Which of 11 crystals of space group R-3 has a band gap of 3.49 eV, within 0.20 eV? We calculated the band gap with GLLB-SC in GPAW, one candidate at a time. The crystal structures had previously been relaxed with r2SCAN. For all candidates, the mean atomic mass is known in advance, as listed below.

```
candidate,mean atomic mass (u)
MgTiSe3,62
ZnSiCl6,38
CdSnF6,43
Sr6Li2SbAsO12,42
ZnSnO3,46
C,12
MgSnSe3,76
Ba2BiSbO6,70
KTaO3,54
BaSnO3,61
MgSiSe3,58
```

Among crystals of space group R-3, a higher mean atomic mass has mostly been found together with a smaller band gap in earlier results, and the selection of candidates was guided accordingly.

The first candidate, BaSnO3, gives a band gap of 5.39 eV. As the result exceeds the target, we turned to a crystal with a higher mean atomic mass, namely MgSnSe3 (76 u), which yields 1.09 eV. Fitting a straight line to the last two points, the target corresponds to a mean atomic mass near 68 u. Ba2BiSbO6, at 70 u, is the nearest candidate left and yields 3.39 eV. This crystal thus satisfies the target of 3.49 eV within the tolerance and is the one sought.